We want to find the strain along [001] under uniaxial stress at which Ta4VCN4 (Cm) has a density of 13.055 g/cm³, give or take 0.020 g/cm³. The runs use PBE in Quantum ESPRESSO. Only the settings -3, -1.5, 0, +1.5 and +3 % can be computed, and the search is restricted to these values.

Our starting point is 0 %, which gives 13.156 g/cm³.

The result so far is too high, and stretching a crystal usually lowers its density. On that basis the search continues with +1.5 %, which returns 13.053 g/cm³. This is within the tolerance, so the search ends here.